# Using pressure to steer ZrWO5 (I4mm) toward a chosen band gap

We look for the pressure that brings the band gap of ZrWO5 (I4mm) to 1.669 eV, within 0.020 eV, calculating each setting with PBE in SIESTA. These calculations start from structures that had already been relaxed with LDA. The settings available for the runs are 0, 2.5, 5, 7.5 and 10 GPa, and no others.

At 0 GPa, the first result is 1.330 eV. The value from the first run, made at the extreme setting, is too low. With only one direction left, we take 2.5 GPa next. The result is 1.373 eV. We keep going in the same direction, to 7.5 GPa, since the last step did not go far enough. The result is 1.490 eV.

The last step went the right way but not far enough, so we go further, to 10 GPa. It gives 1.674 eV. This is within the tolerance, so the search ends here. Interpolated between the results, the setting for exactly 1.669 eV is about 9.93 GPa.